The question here is which of 9 crystals that contain iridium reaches a formation energy of -2.110 eV/atom, give or take 0.070 eV/atom. We calculated the formation energy one candidate at a time, using LDA in SIESTA. The table below lists the mean atomic mass of each candidate, which we already know.

| candidate | structure | mean atomic mass (u) |
|---|---|---|
| AgPt2IrMo4 | Pmm2 | 134.26 |
| InIrBi | half-Heusler | 172.01 |
| Ni2Ir4Ge3 | Amm2 | 122.68 |
| BaIr2B2 | I4/mmm | 108.68 |
| IrWO5 | Amm2 | 65.15 |
| NiPdIr2Ge4 | Pm | 105.01 |
| NbVIr2O8 | Imm2 | 54.69 |
| ZnIr | CsCl type | 128.80 |
| PtIr | R-3m | 193.65 |

Our choice was guided by earlier results for crystals that contain iridium, where those with a higher mean atomic mass mostly also have a higher formation energy.

We started with NiPdIr2Ge4, which gives -0.347 eV/atom. Since this is too high, the next candidate should have a lower mean atomic mass. We chose NbVIr2O8 (54.69 u) and got -2.133 eV/atom. This matches -2.110 eV/atom within the tolerance, so the search is over.